Question: which of 11 crystals that contain lead reaches a bulk modulus of 74.2 GPa, within 6.0 GPa? I compute candidates one by one using MACE-MPA-0+D3(BJ) in MACE 0.3.16. The table below lists the formation energy of every candidate, taken from earlier calculations.

```
candidate      structure  formation energy (eV/atom)
Pb2CO6                C2                      -1.066
Ba2ZrPbO6          Fm-3m                      -2.712
ZrSiGePbO8           I-4                      -2.340
Si2GePbO8             C2                      -2.101
ZnCdPbO4            Pmma                      -1.282
Ba4HfSnPb2O12     I4/mmm                      -2.483
TiPbSeO2          P4/mmm                      -1.731
TaPb2BiO6           C2/m                      -1.951
Cs2PbSe3            C2/m                      -0.796
BaZr2PbO6          Fm-3m                      -3.034
Cs2Pb2Br3Cl3        Fmmm                      -1.639
```

I rely on a trend from earlier results for crystals that contain lead: those whose formation energy is higher mostly have a bulk modulus that is lower. My first run is for ZnCdPbO4. The bulk modulus is 121.8 GPa. The result is above the target. Next is Cs2PbSe3, whose formation energy is higher at -0.796 eV/atom. It gives 14.7 GPa. Drawing a straight line through the last two points, I expect the target at a formation energy of roughly -1.066 eV/atom. I pick Pb2CO6 (-1.066 eV/atom) and get 75.8 GPa. That puts it within the tolerance of the target, so this is the crystal sought, found after three runs.